For YAl2N3 (Cmc2_1), I look for the share of Al replaced by Ga at which the lattice parameter b comes to 5.80 Å, within 0.01 Å, using PET-OMat-S in UPET. I can run the calculations at 0, 25, 50, 75 and 100 % and at no other settings.

The first result, at 100 %, is 5.92 Å. The first run was made at an extreme of the available settings, and the value obtained was too high. Only the settings on one side therefore remain, and 75 % is taken next. It gives 5.88 Å.

A straight line through the last two runs reaches the target at about 25 %. The nearest setting available is 25 %, and it gives 5.81 Å. This lies within the tolerance, so I stop the search.